## Screening crystals of space group R-3m for mean nearest-neighbour distance

This section identifies which of 11 crystals of space group R-3m has a mean nearest-neighbour distance of 2.34 Å, within 0.02 Å. The mean nearest-neighbour distance is calculated for one candidate at a time with r2SCAN+rVV10 in the unnamed plane-wave code.

For each candidate, the mean atomic mass is available in advance:

| candidate | mean atomic mass (u) |
|---|---|
| Mg3Zn2O5 | 28.37 |
| GePb3Se4 | 126.26 |
| HfNiSi4 | 58.25 |
| AgMo | 101.91 |
| NiCl2 | 43.20 |
| TiS2 | 37.33 |
| Ba2N | 96.22 |
| Nb2GaC | 66.89 |
| GeBiSbTe4 | 130.54 |
| Y3AlN4 | 43.72 |
| Zn2Sn3O5 | 56.69 |

For crystals of space group R-3m, previous results show a larger mean nearest-neighbour distance in most cases where the mean atomic mass is higher. This relation directs the search.

The first candidate is AgMo, with a mean nearest-neighbour distance of 2.74 Å.

As the result exceeds the target, the next candidate has a lower mean atomic mass. This is Y3AlN4, at 43.72 u, which gives 2.33 Å.

This crystal thus meets the target of 2.34 Å within the tolerance and ends the search after two runs.